Target: a maximum atomic spin moment of 3.033 μB for CrSBr (single layer), within 0.004 μB. The setting to vary is the share of Cr replaced by Co. All runs use HSE03 in VASP. The geometries were not relaxed in these runs. They had been relaxed with PBE before. Only 0, 25, 50 and 75 % can be used. Other settings are not available for runs.

The opening run uses 0 %. It yields 3.118 μB. Run one sat at the edge of the available settings. It came out too high. The remaining candidates all lie on one side. Next is 25 %. Its value is 3.111 μB. The value moved toward the target but stopped short. So the next run goes further, to 75 %. The result is 3.031 μB. The target is met. The search ends here, after three runs.